# Which of the crystals of space group P-3m1 that contain iodine has the wanted band gap

Which of these 9 crystals of space group P-3m1 that contain iodine has a band gap of 2.9 eV, within 0.1 eV? We find out by calculating one candidate after another with r2SCAN in GPAW 26.7.0.

The table lists the volume per atom of every candidate, taken from earlier calculations.

```
candidate	volume per atom (Å³)
CsLiI2	40.6
CsKI2	51.4
CsNaI2	44.8
Na2AgI3	32.0
Lu3C2I	19.3
KAgI2	35.5
Sc3C2I	17.1
CsInI2	50.4
Y3C2I	21.0
```

Among crystals of space group P-3m1 that contain iodine, a larger volume per atom has mostly gone with a larger band gap in earlier results, so the search uses that.

The first crystal calculated is Sc3C2I. Result: 0.6 eV. Too low. So next a crystal with a larger volume per atom: KAgI2, whose volume per atom is 35.5 Å³. It gives 2.9 eV. This crystal meets the condition, and the search ends here.